Searching crystals of space group Cmm2 that contain carbon for a target formation energy

Search over 12 crystals of space group Cmm2 that contain carbon for a formation energy of 0.44 eV/atom within 0.03 eV/atom. Method: PBE in GPAW 26.7.0, one candidate per run.

Known volumes per atom of the candidates, from earlier calculations:

| candidate | volume per atom (Å³) |
|---|---|
| Zn3Cd3C2S2 | 17.994 |
| TaSi3Ge2C2 | 15.930 |
| Si3Ge2C3 | 13.629 |
| Zn3Cd3Te2C2 | 20.586 |
| HfSi3Ge2C2 | 16.468 |
| Ta2NbMoC4 | 11.301 |
| NbW2MoC4 | 10.730 |
| Si3Ge2PbC2 | 17.390 |
| Si3Ge2SnC2 | 16.704 |
| Zn3Cd3Se2C2 | 19.079 |
| Ti2NbMoC4 | 10.935 |
| Hf2NbMoC4 | 12.058 |

In earlier results for crystals of space group Cmm2 that contain carbon, volumes per atom and formation energies mostly rise together, a larger volume per atom going with a higher formation energy. This guides the choice. First: Si3Ge2SnC2, giving 0.38 eV/atom. The result is too low. Si3Ge2PbC2, with the larger volume per atom of 17.390 Å³, follows and gives 0.45 eV/atom. This crystal is therefore the answer, found after two runs.